Which of 10 films with (010) faces that contain germanium has an ionisation energy of 4.68 eV, within 0.06 eV? The ionisation energy is calculated with HSE06 in VASP 6.6.1 for one candidate at a time. The geometries come from an earlier relaxation with PBEsol.

Previous calculations provide the band gap for all candidates.

```
candidate,crystal structure,film,band gap (eV)
Sc2Ge2Te3Se2(010),Cm,5.7 Å,1.88
Ge2TeS(010),Cm,11.9 Å,1.09
SiGe(010),Imm2,"19.4 Å, H-capped",0.98
Sc2GeTe3Se(010),Imm2,8.7 Å,0.87
Cu2GeS3(010),Cc,16.7 Å,1.41
GeSn4Te2S3(010),R3m,8.3 Å,1.23
TiGeO4(010),Cmmm,9.6 Å,2.31
Ge5Te2Se2S(010),Cm,4.0 Å,1.40
SiGe4Sn(010),Imm2,"8.2 Å, H-capped",1.51
Ag2GeS3(010),Cmc2_1,10.4 Å,2.05
```

Among films with (010) faces that contain germanium, a larger band gap has mostly gone together with a higher ionisation energy in earlier results, and the choice of candidates follows this trend.

First, Ge2TeS(010) is calculated. Its ionisation energy comes out as 5.01 eV.

To bring the value down, a crystal with a smaller band gap is needed. SiGe(010), with 0.98 eV, gives 4.65 eV.

It is thus the crystal that was looked for.